**Dependence of the mean nearest-neighbour distance of Mo (bcc) on strain along [001] under uniaxial stress**

For Mo (bcc), the strain along [001] under uniaxial stress that gives a mean nearest-neighbour distance of 2.7251 Å within 0.0010 Å is determined with r2SCAN, using VASP. Runs are restricted to -2.4, -1.2, 0, +1.2 and +2.4 %.

A value of 2.7309 Å results from the initial run at 0 %. Because stretching a crystal usually moves its atoms apart, and the value so far is too high, the search was moved to -2.4 %. A value of 2.7205 Å was found. The last two runs, joined by a straight line, point to about -1.3 %. The nearest setting that can be used is -1.2 %, where 2.7254 Å is found. At -1.2 %, the value of 2.7254 Å lies within the tolerance of the target, and the search is ended after three runs.